This part concerns MgSnO2 (P2_1/m). Using revPBE+D3(BJ) calculations in SIESTA, I search for the strain along [010] under uniaxial stress at which its volume per atom is 15.621 Å³, give or take 0.008 Å³. I can only run calculations at the following settings: -1, -0.5, 0, +0.5 and +1 %.

At +1 % I get 15.768 Å³. The value so far was too high. Since stretching a crystal usually gives it more volume, I moved to +0.5 %, on the side this points to, and obtained 15.723 Å³. The linear estimate from the last two runs is about -0.63 %. At -0.5 %, the nearest setting I can use, the result is 15.639 Å³. The direction was right, but the step was too short. The next run, further on at -1 %, gives 15.600 Å³. I found no setting that works. The target of 15.621 Å³ falls between the results for -1 % and -0.5 %, and there is no available setting between these two. Both results miss the tolerance. The closest is -0.5 %, at 15.639 Å³. Interpolating linearly, I estimate that the target would be reached at about -0.73 %.

The following table gathers the runs discussed above, listed in the sequence in which I performed them.

| strain (%) | volume per atom (Å³) |
|---|---|
| 1 | 15.768 |
| 0.5 | 15.723 |
| -0.5 | 15.639 |
| -1 | 15.600 |